This study identifies, by calculation, the strain along [001] under uniaxial stress required for the density of Ta5WC6 (Cmmm) to equal 14.82 g/cm³ within 0.01 g/cm³. All runs use PET-OMAD-S as implemented in UPET 0.3.1. No settings other than -1.5, -1, -0.5 and 0 % were included in the calculations.

Starting at -1.5 %, we obtain 14.98 g/cm³.
The result to date is too high. It is established that stretching a crystal usually lowers its density, so the search continues with -0.5 %, for which a value of 14.88 g/cm³ is obtained.
A linear estimate based on the last two runs places the target near +0.10 %. The closest setting available is 0 %, which yields 14.83 g/cm³.
This value meets the target within the tolerance, and no further calculations are required.